**Ni3AgSn2Sb (Cm): reaching a target lattice parameter c by varying the pressure**

The lattice parameter c of Ni3AgSn2Sb (Cm) depends on the pressure. We look for the pressure that gives 5.017 Å, within 0.009 Å. For this we run r2SCAN calculations in VASP 6.6.1. Only a fixed set of settings is available. These are 0, 4, 8, 12 and 16 GPa.

The first run is at 0 GPa. It gives 5.041 Å. The last result was too high. The next step follows from the fact that pressure usually shortens the lattice parameters. We therefore try 8 GPa. The run gives 4.964 Å. A straight line through the last two runs reaches the target at about 2.5 GPa. The nearest available setting is 4 GPa. It gives 4.998 Å. The settings 0 GPa and 4 GPa sit next to each other, and 5.017 Å lies between their results. The tolerance is not met by either. The nearest result is 4.998 Å, from 4 GPa. A straight line through both results crosses 5.017 Å at about 2.2 GPa.